The maximum atomic spin moment of InCoAgAu (I-4m2) was to be brought to 1.20 μB, within 0.01 μB, by choosing the pressure. Each run used PBEsol in VASP 6.6.1. Runs were possible only at 0, 1.5, 3 and 6 GPa.

The search started at 0 GPa, which gave 1.23 μB. The search opened at an extreme setting. The value there exceeded the target, so the next run moved inward to 3 GPa, which yielded 1.16 μB. A straight line through the two latest runs gave about 1.3 GPa for the target, so the next run was at 1.5 GPa, the closest available. It gave 1.20 μB. As this lay within the tolerance, the search stopped here, having used three runs.